The task was to identify, among 11 films with (010) faces, a crystal with an ionisation energy of 5.21 eV ± 0.10 eV. I calculated candidates one by one using revPBE in SIESTA 5.4.2. Before these calculations, I relaxed all structures with PBEsol. I start from the band gap of the candidates, which earlier calculations have already determined. The values are listed below.

| candidate | crystal structure | film | band gap (eV) |
|---|---|---|---|
| Y3AlO6(010) | Cm | 6.9 Å | 3.395 |
| Si4GeC3(010) | Cm | 8.0 Å | 0.568 |
| Li2TiO3(010) | C2/c | 8.6 Å | 2.175 |
| ScAlN2(010) | C2/m | 7.6 Å | 0.699 |
| Na2MnCl4(010) | Pbam | 11.7 Å | 2.185 |
| HfTiO4(010) | P2_12_12 | 7.6 Å | 2.656 |
| La2MgTiO6(010) | P2_1/c | 8.4 Å | 3.049 |
| YSc2AlN4(010) | Cm | 7.9 Å | 0.473 |
| Pb5Te3Se2(010) | C2/m | 6.3 Å | 1.146 |
| Ca2CuO3(010) | Immm | 7.6 Å | 0.576 |
| Ga3SbAs2(010) | Imm2 | 12.3 Å | 0.675 |

For films with (010) faces, earlier results show that a larger band gap mostly goes with a higher ionisation energy, and I choose the next candidate on that basis.

1. I began with Ca2CuO3(010), whose ionisation energy I calculated as 3.57 eV.
2. To bring the value up, I picked Na2MnCl4(010), with a larger band gap (2.185 eV), and got 5.26 eV.

This is the crystal the search was meant to find, and no further candidates need checking.